Screening films with (0001) faces for a target ionisation energy

Task: among 10 films with (0001) faces, locate one whose ionisation energy lies within 0.200 eV of 5.233 eV. Each candidate gets its own LDA calculation in SIESTA.

For each candidate, the band gap is already known from earlier calculations. The table collects these values.

```
candidate       crystal structure                     film  band gap (eV)
Mg3Zn2O5(0001)                  –  11 Å, Zn at the surface            2.3
Na3Bi(0001)              P6_3/mmc                    4.8 Å            0.3
Na3P(0001)               P6_3/mmc                   17.5 Å            0.6
Rh2O3(0001)                  R-3c                    9.3 Å            0.4
In2O3(0001)                  R-3c                    4.9 Å            1.3
MgO(0001)                       –  11 Å, Mg at the surface            3.4
GeO2(0001)                 P3_121                    9.4 Å            2.7
Sb(0001)                     R-3m                    3.7 Å            0.9
Si3N4(0001)                P6_3/m                    5.9 Å            2.3
Ge5S4O6(0001)                   –   10 Å, S at the surface            1.3
```

Within films with (0001) faces, earlier results show that a larger band gap mostly means a higher ionisation energy. The search relies on this rule for these crystals only.

We begin the search at Mg3Zn2O5(0001), which yields 6.207 eV.

We need a lower value and turn to In2O3(0001), with a smaller band gap of 1.3 eV. It returns 6.007 eV.

Above target, so a smaller band gap is next: Sb(0001) (0.9 eV) gives 5.159 eV.

We stop at Sb(0001), whose value of 5.159 eV meets the target. The search takes three runs.